For Mn2Ga (I4/mmm), the share of Mn replaced by Cr is varied until the density comes to 7.98 g/cm³, within 0.04 g/cm³. The calculations use PBEsol in VASP 6.6.1. No settings other than 0, 25, 50, 75 and 100 % can be run.

The first run, at 25 %, gives 8.60 g/cm³. Since one run cannot show the direction, and the value is above the target, the next run is at 75 %. It yields 8.17 g/cm³. A straight line through the last two runs reaches the target at about 97 %. The nearest available setting is 100 %, which gives 7.96 g/cm³. This is within the tolerance, and the search ends after three runs.